# Mean nearest-neighbour distance of TiSnPb2O6 (Fm-3m) as a function of biaxial strain in the (001) plane

At which biaxial strain in the (001) plane does the mean nearest-neighbour distance of TiSnPb2O6 (Fm-3m) come to 2.123 Å, within 0.002 Å? Runs with PBEsol in the unnamed code were made to find out. Runs were possible only at the following settings: -2.25, -1.5, -0.75 and 0 %.

A first run at -1.5 % gave 2.113 Å. The next setting, -0.75 %, was chosen on the side indicated by the fact that stretching a crystal usually moves its atoms apart, as the value so far was too low. It gave 2.124 Å. This was close enough to 2.123 Å, and the search was closed after two runs. By interpolation, 2.123 Å itself corresponded to about -0.818 %.